Goal: among 13 crystals that contain phosphorus, a crystal with an effective electron mass of 0.71 mₑ (within 0.03 mₑ). Each candidate was run singly with PBE in CP2K 2026.2. The calculations started from structures already relaxed with PBEsol. The minimum direct gap of each candidate was already known from earlier calculations:

<table>
<tr><th>candidate</th><th>minimum direct gap (eV)</th></tr>
<tr><td>Ga3InB2P6 (P-4m2)</td><td>0.42</td></tr>
<tr><td>LiAgP2Se6 (C2)</td><td>0.82</td></tr>
<tr><td>In3AsP2 (Cc)</td><td>0.31</td></tr>
<tr><td>CdGeP2 (I-42d)</td><td>0.90</td></tr>
<tr><td>Al2GaInP4 (P3m1)</td><td>1.19</td></tr>
<tr><td>Ga5As4P (R3m)</td><td>0.63</td></tr>
<tr><td>B2PN (P-4m2)</td><td>0.45</td></tr>
<tr><td>GaIn2P3 (Cm)</td><td>0.80</td></tr>
<tr><td>BaPSe3 (P2_1/c)</td><td>2.16</td></tr>
<tr><td>Ga3InTl2P6 (P-4m2)</td><td>0.38</td></tr>
<tr><td>Al2In3SbP4 (Cm)</td><td>0.42</td></tr>
<tr><td>Al2AsPO8 (I-4)</td><td>4.76</td></tr>
<tr><td>Al4InAs3P2 (R3m)</td><td>1.21</td></tr>
</table>

The next candidate was chosen using earlier results for crystals that contain phosphorus, in which a larger minimum direct gap mostly came with a larger effective electron mass. Run 1 was on GaIn2P3. The effective electron mass came to 0.07 mₑ. Since the value was too low, the next candidate needed a larger minimum direct gap. Al2AsPO8, at 4.76 eV, was run and gave 0.72 mₑ. That matched the target of 0.71 mₑ within the tolerance, and the search among crystals stopped here.